Calculations in GPAW with revPBE give the minimum direct gap of one candidate at a time. The search covers 10 crystals that contain sulfur. The target is 1.19 eV, within 0.09 eV. Before these calculations, the crystal structures had been relaxed with another method, PBEsol. We already have the mean atomic mass for all candidates:

```
candidate	mean atomic mass (u)
Zn2CdS3 (I-4m2)	56.6
Ba3SnS5 (I4/mcm)	76.8
Na6LiAgS4 (C2/m)	31.7
PbS (rock salt)	119.6
MgZn2S3 (I-4m2)	41.9
TaNbAl2S8 (C2)	48.7
Pb3SeS2 (I4/mmm)	127.4
CdPbS2 (R-3m)	95.9
SnSO (P2_13)	55.6
Zn2HgS3 (I-4m2)	71.3
```

A rule from earlier results applies to crystals that contain sulfur. Those with a higher mean atomic mass mostly have a smaller minimum direct gap. So the mean atomic mass guides the choice. First up: Zn2CdS3, with a minimum direct gap of 1.80 eV. Above target, so the search turns to a higher mean atomic mass. Ba3SnS5 has 76.8 u and gives 1.69 eV. That is too high. So a crystal with a higher mean atomic mass comes next: CdPbS2, whose mean atomic mass is 95.9 u. It gives 1.19 eV. It meets the tolerance. This crystal is the answer, found after three runs.